Finding a target linear thermal expansion coefficient at 300 K among crystals of three elements

I looked among 13 crystals of three elements for a linear thermal expansion coefficient at 300 K of 2.17 ×10⁻⁶/K, within 0.50 ×10⁻⁶/K. The linear thermal expansion coefficient at 300 K was calculated for one candidate after another, with PBEsol in VASP. For each candidate, the Debye temperature is already known from earlier calculations. I collect these values in the following table.

```
candidate	elastic Debye temperature (K)
AlBN2 (Cm)	1152
K3Cu3P2 (R-3m)	239
Sr4TeS3 (Pm-3m)	290
TiSi3C4 (P3m1)	774
ZrTiN2 (P-6m2)	721
LiAlO2 (R-3m)	931
ZrHfGe2 (P4/mmm)	298
SrCu2O2 (I4_1/amd)	310
LaY3S4 (Pm-3m)	353
LuVO4 (I4_1/amd)	422
Zn3CdS4 (Cm)	307
Sc2InN3 (I4/mmm)	690
Ti2VB6 (R-3m)	1195
```

I relied on a trend seen in earlier results for crystals of three elements: where the Debye temperature is higher, the linear thermal expansion coefficient at 300 K mostly falls.

My first calculation was for Sr4TeS3. The result is 15.80 ×10⁻⁶/K. The result lies above the target, so the next candidate was TiSi3C4, with a higher Debye temperature of 774 K. Its result is 2.21 ×10⁻⁶/K. I therefore take this crystal as the answer to the search, after two runs in total.